**Search over biaxial strain in the (001) plane for the density of C (diamond)**

Goal: find the biaxial strain in the (001) plane at which the density of C (diamond) reaches 3.59 g/cm³, within 0.01 g/cm³. Calculations with PET-OMat-S in UPET 0.3.1. We can compute at -1.5, -1, -0.5 and 0 %, and at no setting in between.

Run 1: 0 %, result 3.50 g/cm³. As stretching a crystal usually lowers its density, a value that is too low calls for a step toward -0.5 %. That run gives 3.53 g/cm³. A straight line through the last two runs reaches the target near -1.50 %. Nearest available setting -1.5 % gives 3.59 g/cm³. This is within tolerance of the target, so the search ends.